# Finding a crystal with a target minimum direct gap among crystals that contain zirconium

Using PBEsol in GPAW, we compute the minimum direct gap of 12 crystals that contain zirconium one by one until a candidate reaches 3.7 eV within 0.1 eV.

We list the formation energy of all candidates, taken from earlier calculations, in the table below.

| candidate | structure | formation energy (eV/atom) |
|---|---|---|
| SrZr2PbO6 | Fm-3m | -2.92 |
| ZrHfS4 | P-4m2 | -1.40 |
| ZrWO5 | I4mm | -2.57 |
| Sr2ZrHfO6 | I4/m | -3.40 |
| Ba2SrZr3O9 | Cmm2 | -3.37 |
| BaZrAl2O6 | P4/mmm | -2.94 |
| ZrHfO4 | I-4m2 | -3.51 |
| BaZrAl2O6 | R32 | -2.95 |
| Zr2HfGeO8 | P-4m2 | -2.94 |
| KLaZr2O6 | P4/mmm | -3.28 |
| BaZrPb2O7 | Imma | -1.90 |
| ZrSiO4 | F-43m | -3.00 |

The choice of candidates follows a trend seen in earlier results for crystals that contain zirconium. In these, a higher formation energy usually comes with a smaller minimum direct gap. The search begins with Ba2SrZr3O9, which yields 3.4 eV. A lower formation energy should raise the result, so we calculate ZrHfO4, with -3.51 eV/atom, and find 4.2 eV. From a straight line through the two most recent results, the target corresponds to a formation energy of about -3.42 eV/atom. The closest remaining crystal is Sr2ZrHfO6 (-3.40 eV/atom), with a result of 3.9 eV. The search ends here without a match. Taken together with the rule that guides the search, the results so far place the wanted crystal at a formation energy between -3.40 eV/atom and -3.37 eV/atom, yet none of the untried candidates lies in that range. The closest result is that of Sr2ZrHfO6, with 3.9 eV.